**Screening crystals of three elements by volume per atom**

Which of 10 crystals of three elements has a volume per atom of 12.77 Å³, within 0.30 Å³? This is found by calculations with MACE-MPA-0+D3(BJ) in MACE, one candidate at a time.

For each candidate, the mean atomic mass is known in advance. The values are as follows.

| candidate | structure | mean atomic mass (u) |
|---|---|---|
| W3SeS5 | Cm | 87.9 |
| ZrTiO4 | Pnc2 | 33.8 |
| LuTaO4 | P-4m2 | 70.0 |
| ZrHf3O8 | Amm2 | 62.9 |
| MgCdO2 | P3m1 | 42.2 |
| Si7SnC8 | Cm | 25.7 |
| MgSiN2 | R-3m | 20.1 |
| ScTaO4 | Cmc2_1 | 48.3 |
| TaNb3Sb4 | Fdd2 | 118.3 |
| W2SeS3 | Cm | 90.5 |

Earlier results for crystals of three elements show that those with a higher mean atomic mass mostly have a larger volume per atom. This is used to guide the choice. The first choice is TaNb3Sb4, with a result of 20.85 Å³. The result is too high. A lower mean atomic mass is therefore sought. ScTaO4 is chosen (48.3 u), and it gives 12.77 Å³. The crystal sought has therefore been found.